The task is to find which of 11 zinc-doped crystals has a maximum gap near the Fermi level of 0.97 eV, give or take 0.20 eV. Each candidate is calculated in turn with r2SCAN, using VASP.

The starting point is the distance to the site's neighbours of each candidate, which earlier calculations have already supplied:

```json
[
  {"candidate": "Ga2InP3", "crystal structure": "P3m1", "defect": "Zn-doped, cell of 24 atoms", "mean distance to neighbours (Å)": 2.38},
  {"candidate": "Cd2SnO4", "crystal structure": "Pbam", "defect": "Zn-doped, cell of 28 atoms", "mean distance to neighbours (Å)": 2.24},
  {"candidate": "LiVPO5", "crystal structure": "Pnma", "defect": "Zn-doped, cell of 32 atoms", "mean distance to neighbours (Å)": 2.10},
  {"candidate": "Al2Ga3InP6", "crystal structure": "Pmm2", "defect": "Zn-doped, cell of 24 atoms", "mean distance to neighbours (Å)": 2.36},
  {"candidate": "CdHgS2", "crystal structure": "P-4m2", "defect": "Zn-doped, cell of 32 atoms", "mean distance to neighbours (Å)": 2.36},
  {"candidate": "AlGaAsP", "crystal structure": "Pmm2", "defect": "Zn-doped, cell of 32 atoms", "mean distance to neighbours (Å)": 2.40},
  {"candidate": "KGaF4", "crystal structure": "I-4m2", "defect": "Zn-doped, cell of 30 atoms", "mean distance to neighbours (Å)": 1.83},
  {"candidate": "Al4Sb2AsP", "crystal structure": "R3m", "defect": "Zn-doped, cell of 32 atoms", "mean distance to neighbours (Å)": 2.48},
  {"candidate": "AlInAsP", "crystal structure": "P3m1", "defect": "Zn-doped, cell of 36 atoms", "mean distance to neighbours (Å)": 2.46},
  {"candidate": "AlBO3", "crystal structure": "R-3c", "defect": "Zn-doped, cell of 40 atoms", "mean distance to neighbours (Å)": 1.78},
  {"candidate": "HgCdTe2", "crystal structure": "P3m1", "defect": "Zn-doped, cell of 36 atoms", "mean distance to neighbours (Å)": 2.68}
]
```

Among zinc-doped crystals, a larger distance to the site's neighbours has mostly gone together with a smaller maximum gap near the Fermi level in earlier results, and the search makes use of this.

First in line is Zn-doped AlBO3, with a result of 6.18 eV.

The last result lies above the target, which calls for a larger distance to the site's neighbours. The candidate Zn-doped Al4Sb2AsP, at 2.48 Å, yields 1.03 eV.

The target of 0.97 eV has now been reached closely enough, and this crystal ends the search after two runs.